Selection of a crystal by longitudinal speed of sound from crystals that contain sulfur

We screen 9 crystals that contain sulfur for a longitudinal speed of sound of 3.802 km/s, within 0.080 km/s, calculating one candidate after another with SevenNet-l3i5 in SevenNet. From earlier calculations, the candidates have the following volumes per atom.

```
candidate    structure  volume per atom (Å³)
Mg2GaAgS4       Pmn2_1                22.633
TlBiSeS         P4/mmm                27.601
Ge2TeS3           R-3m                22.491
Zn2Hg2Te3S        Pmm2                30.411
Cd7Te2Se2S3       Imm2                29.846
Si2CSO              Cc                16.425
ZrHfS4          P2_1/m                20.336
Ba4SO3            Cmce                24.759
La4Se3SO4           Cm                20.682
```

Earlier results for crystals that contain sulfur show that those with a larger volume per atom mostly have a lower longitudinal speed of sound, which guides the choice.

Si2CSO comes first and gives 6.864 km/s. Since the value exceeds the target, TlBiSeS follows, with a larger volume per atom (27.601 Å³) and a result of 3.000 km/s. The last two results, joined by a straight line, point to a volume per atom of about 25.281 Å³. The nearest candidate left is Ba4SO3 (24.759 Å³), which gives 3.857 km/s. The result is within tolerance, and the search ends with this crystal after three runs.